### Density of GaAlN2 (P3m1) as a function of share of Al replaced by In

The question is at which share of Al replaced by In the density of GaAlN2 (P3m1) reaches 5.950 g/cm³, within 0.090 g/cm³. I answered it with SevenNet-l3i5 calculations in SevenNet 0.13.0. The settings available to me are 0, 33.3, 66.7 and 100 %, and nothing in between.

I started at 100 %. That gives 6.357 g/cm³. My first run sat at the very end of the available settings. Its value came out too high. So the search can only move in one direction. I ran 66.7 % next. The result is 5.920 g/cm³. That is close enough to the target of 5.950 g/cm³, and I stopped there. For exactly 5.950 g/cm³, interpolation between the runs gives about 69.0 %.